For ZnGeO3 (R-3), the question is what biaxial strain in the (11-20) plane gives a band gap of 3.25 eV, within 0.01 eV. Runs at different settings were calculated in VASP 6.6.1 with r2SCAN. It should be kept in mind that runs are possible only at -2.25, -1.5, -0.75 and 0 %.

A first run is made at 0 %, and it gives 3.11 eV. Since the first result was too low and it came from the setting at the very end of the range, the search had to move in the only direction left. This led to -0.75 %, which gave 3.17 eV. From the last two runs, a straight line would reach the target near -1.75 %. Since the nearest available setting is -1.5 %, the next run uses it and gives 3.21 eV. The last two results suggest, using a straight line, that the target lies at about -2.25 %. The run at -2.25 %, the nearest available setting, gives 3.25 eV. With this value inside the tolerance, the search is finished.